Goal: find the share of Br replaced by Cl that brings the band gap of CdGeBr6 (single layer) to 3.1 eV within 0.1 eV, using r2SCAN calculations in VASP. The geometries come from an earlier relaxation with PBEsol. Only the following settings can be run: 0, 33.3, 66.7, 83.3 and 100 %.

My first setting was 0 %, which gives 1.9 eV.

I began at one end of the available settings. The value was too low, so the only settings left to try were on one side, and I continued with 66.7 %. It gave 2.6 eV.

The direction was right, but the step was too short. The next run is at 83.3 %, with 2.8 eV.

Since the change went the right way but fell short, the next setting is 100 %, further along. Result: 3.1 eV.

This value is acceptable, and I stopped the search.